To identify the shear strain between [0001] and [1-100] giving a band gap of 0.97 eV (tolerance 0.01 eV) for Ga6AsP5 (P3m1), we performed PBEsol calculations in Quantum ESPRESSO 7.5 at several settings. Runs are available at 0, +2.25, +4.5 and +6.75 % and at no other settings.

A calculation at +6.75 % gives a value of 0.86 eV. Since the first run was made at an extreme setting and the value obtained was too low, the remaining settings all lie on one side. Of these, +4.5 % is the next, and it gives 0.92 eV.

A linear estimate based on the last two points places the target near +2.6 %. We therefore ran at +2.25 %, the closest setting available, and obtained 0.95 eV. A straight line through the last two runs reaches the target at about +0.7 %. The nearest available setting is 0 %, which gives 0.97 eV. This meets the target within the tolerance, and the search is therefore complete.